## Thickness of a film with (010) faces and the band gap of Zn4SeS3 (Cm)

Calculations with LDA in SIESTA show at which thickness of a film with (010) faces the band gap of Zn4SeS3 (Cm) comes to 2.311 eV, within 0.040 eV. Before these calculations, the structures were relaxed with a different method, PBE. Only the settings 3.9, 5.9, 7.8 and 9.8 Å are available for runs.

The search begins at 7.8 Å, with a result of 2.422 eV. The result exceeds the target. We need a second point to find the direction. At 9.8 Å we get 2.284 eV. The result lies within the tolerance. No further runs are needed.